## Share of O replaced by N and the lattice parameter b of In2Ge2O7 (C2/m)

At which share of O replaced by N does the lattice parameter b of In2Ge2O7 (C2/m) reach 9.016 Å, within 0.004 Å? This is answered by calculations with PET-OMat-S in UPET. The admissible settings are 0, 4.76, 7.14 and 14.29 %, and no values between them are computed.

We begin at 14.29 %, which yields 9.055 Å. An extreme setting was used first, and the value it produced is above the target. Because no setting lies further out, the search proceeds inward to 7.14 %, which gives 9.018 Å. The target is reached within the tolerance after two runs, and the search ends here.